**Which biaxial strain in the (100) plane gives Ni3PdSi4 (Pm) the mean nearest-neighbour distance we want**

So for Ni3PdSi4 (Pm), we're looking for the biaxial strain in the (100) plane where the mean nearest-neighbour distance comes out at 2.337 Å, within 0.001 Å. The runs are PBE, done in CP2K. The choices are -1, 0, +1 and +2 %. Those are the only settings we can run.

At 0 %, the result is 2.324 Å. That's our starting point. Our value is too low. Because stretching a crystal usually moves its atoms apart, the next step is +1 %. It gives 2.329 Å. Draw a straight line through the last two runs. It hits the target at about +2.6 %. The nearest setting we can use is +2 %. There we get 2.337 Å. This one is within the tolerance. So we are finished. It took three runs.

To sum up, here are all the runs in the order we made them.

| strain (%) | mean nearest-neighbour distance (Å) |
|---|---|
| 0 | 2.324 |
| 1 | 2.329 |
| 2 | 2.337 |